Screening films that contain beryllium by minimum direct gap

Among 13 films that contain beryllium, the aim is to find one with a minimum direct gap of 0.5 eV, within 0.1 eV, by calculating the minimum direct gap with PBE in GPAW for one candidate after another. Values of the mean nearest-neighbour distance for all candidates are available from earlier calculations and appear below.

| candidate | crystal structure | film | mean nearest-neighbour distance (Å) |
|---|---|---|---|
| BeTe(11-20) | wurtzite | 14.0 Å | 2.42 |
| Be2Cd2TeS3(11-20) | P3m1 | 3.9 Å | 2.23 |
| BeSiN2(110) | I-42d | 8.6 Å | 1.71 |
| BeGeAsP(11-20) | R3m | 7.6 Å | 2.23 |
| Zn2BeTeS2(010) | Imm2 | 7.8 Å | 2.28 |
| K4BeAsP(11-20) | R3m | 14.2 Å | 2.72 |
| LiBeAs(100) | P4/nmm | 11.3 Å | 2.39 |
| BeS(110) | zinc blende | 10.3 Å | 2.07 |
| BeCd2Se2S(010) | Imm2 | 18.4 Å | 2.35 |
| LiBeP(100) | P4/nmm | 5.4 Å | 2.28 |
| BeGeAs2(11-20) | R3m | 9.7 Å | 2.29 |
| BeSe(110) | zinc blende | 20.1 Å | 2.22 |
| BeSnAs2(11-20) | R3m | 8.0 Å | 2.36 |

For films that contain beryllium, earlier results indicate that the minimum direct gap is mostly smaller where the mean nearest-neighbour distance is larger. The search uses this as a guide.

To begin with, Be2Cd2TeS3(11-20) is calculated and yields 2.7 eV. Next, because the value is too high, comes K4BeAsP(11-20), whose mean nearest-neighbour distance of 2.72 Å is larger. Its result is 0.4 eV. Since this is within the tolerance of the target value, this crystal is the one that was looked for, found after two runs.